At what biaxial strain in the (001) plane does TaNb3N4 (Imm2) reach a volume per atom of 10.63 Å³, within 0.03 Å³? I worked it out with PBEsol calculations in VASP. I can only run the calculations at -2.4, -1.2, 0, +1.2 and +2.4 %, so the answer has to come from one of those settings.

First I tried 0 %. That gives 10.43 Å³.

The result so far is too low, and stretching a crystal usually gives it more volume. That points to +1.2 %, and the run there gave 10.61 Å³.

That meets the target within the tolerance, after two runs.